## Pressure needed for a chosen elastic constant C11 in MgGeO3 (R-3)

The elastic constant C11 of MgGeO3 (R-3) should come to 395.37 GPa, give or take 3.00 GPa. We vary the pressure and compute the elastic constant C11 with PET-OMAD-S in UPET 0.3.1. The available settings are 0, 4, 8 and 12 GPa. No other settings can be run.

A first calculation at 0 GPa returns 347.77 GPa.
After a first run at the end of the range that came out too low, only one direction is left. 4 GPa gives 370.79 GPa.
A linear estimate from the last two runs points to about 8.3 GPa. We run the nearest setting, 8 GPa, and get 394.05 GPa.
That matches 395.37 GPa within the tolerance, and the search is done.